The question here is at which biaxial strain in the (010) plane the band gap of Ge2SiN4 (P2_1/m) reaches 2.61 eV, within 0.02 eV, and we answer it with PBE calculations in GPAW 26.7.0. What we have to work with is a fixed set of settings, namely -2.4, -1.6, -0.8 and 0 %.

We start at 0 %, which gives 2.56 eV. An extreme setting was tried first, and its value is too low. The search therefore moves to the remaining side, starting with -0.8 %, which yields 2.68 eV. Neither neighbouring setting does the job. The result for -0.8 % and the one for 0 % bracket the target of 2.61 eV, but both are outside the tolerance, so the search stops without a match. The nearer one is 0 %, at 2.56 eV, and interpolating linearly between them puts the target at about -0.33 %.